The question is at which biaxial strain in the (0001) plane the density of Ni2Ge (P6_3/mmc) reaches 8.99 g/cm³, within 0.03 g/cm³. This is answered by calculations with PET-MAD-S 1.6 in UPET. It should be kept in mind that calculations are possible at -2, -1, 0, +1 and +2 % and at no other settings.

A first calculation was made at 0 %, giving 9.16 g/cm³. The value so far is too high. Since stretching a crystal usually lowers its density, the next run uses +2 %, which gives 8.91 g/cm³.

From a straight line through the two most recent results, the target should be met near +1.4 %. The run was made at +1 %, the nearest possible setting, giving 9.04 g/cm³. Neither +1 % nor +2 % gives a result within tolerance, although the target of 8.99 g/cm³ lies between them and no setting exists in between. The nearer of the two is +1 %, at 9.04 g/cm³. Interpolating linearly, the target would be reached at about +1.4 %.